Our goal is a Debye temperature of 364 K, within 7 K, among 11 crystals that contain germanium. We compute the Debye temperature of one candidate after another with SevenNet-l3i5 in SevenNet. The table lists the mean nearest-neighbour distance of every candidate, taken from earlier calculations.

| candidate | structure | mean nearest-neighbour distance (Å) |
|---|---|---|
| Si3Ge7 | Imm2 | 2.4182 |
| MgIn2GeO6 | R3 | 1.9951 |
| MgZnGe2O6 | C2/c | 1.8180 |
| SiGeO4 | Cmmm | 1.8177 |
| Mg3Si2GeP6 | C2 | 2.3386 |
| HfZn2GeO6 | R3 | 1.9606 |
| Zr3Co3SiGe2 | P-6 | 2.5498 |
| SiGe2 | Pmn2_1 | 2.4294 |
| ZnCdGeSnO6 | R3 | 1.9985 |
| Ba2HfGeO6 | P4/mmm | 2.1673 |
| HfGeN2O | Cm | 1.8576 |

Earlier results on crystals that contain germanium point to a trend: where the mean nearest-neighbour distance is larger, the Debye temperature is mostly lower. This trend guides the choice.

First we calculate Ba2HfGeO6, which gives a Debye temperature of 503 K. The value is too high. Next comes Si3Ge7, whose mean nearest-neighbour distance of 2.4182 Å is larger, and it gives 334 K. The last two results, on a straight line, place the target at a mean nearest-neighbour distance near 2.3737 Å. Mg3Si2GeP6 lies closest with 2.3386 Å and gives 366 K. This is the crystal we are looking for, so the search stops here.